Which of 8 crystals of space group Cccm has a Young's modulus of 324.51 GPa, within 2.00 GPa? The Young's modulus is calculated for one candidate at a time with PET-OMat-S in UPET.

The table below lists the volume per atom of each candidate, taken from earlier calculations.

```
candidate	volume per atom (Å³)
Sc2GeTe4	29.593
Al4AgAu	17.783
BaGa2Te4	36.875
Hf4CN2	13.573
Al4NiAu	15.794
CaGa2Te4	32.268
Al4AuPd	17.024
Al4AuPt	17.099
```

Among crystals of space group Cccm, a larger volume per atom has mostly gone with a lower Young's modulus in earlier results, and the search uses this as a guide. Starting with BaGa2Te4, the calculation gives 27.44 GPa. With the value below the target, Hf4CN2 is tried next for its smaller volume per atom of 13.573 Å³. The result is 323.71 GPa. With this crystal found, the search is complete after two runs.